The aim is to find the biaxial strain in the (001) plane at which GaAl3N4 (P-43m) has a mean nearest-neighbour distance of 1.9261 Å, to within 0.0010 Å. Runs are made with PBE in VASP. The calculations are limited to -2, -1, 0, +1 and +2 %, and no other settings are possible.

We start at 0 % and obtain 1.9141 Å. So far the result is too low. From physics we know that stretching a crystal usually moves its atoms apart. Following that, the next run is at +2 %, which gives 1.9260 Å. That is close enough to the target 1.9261 Å, and the search ends after two runs.